For CoNi2Si6 (Immm), the strain along [100] under uniaxial stress is sought at which the uniaxial stress comes to -3.04 GPa, with a tolerance of 0.70 GPa. Each run is a PBEsol calculation in VASP. Calculations are available only at -3, -1.5, +1.5 and +3 %.

The search starts at -3 %, where the result is -7.05 GPa. So far the value is too low. It is known that more stretching needs more tensile stress. The next run accordingly used +1.5 % and obtained 3.32 GPa. A linear estimate from the last two runs places the target near -1.3 %. The closest setting that can be used is -1.5 %, and it yields -3.42 GPa. The value falls within the tolerance, which ends the search after three runs.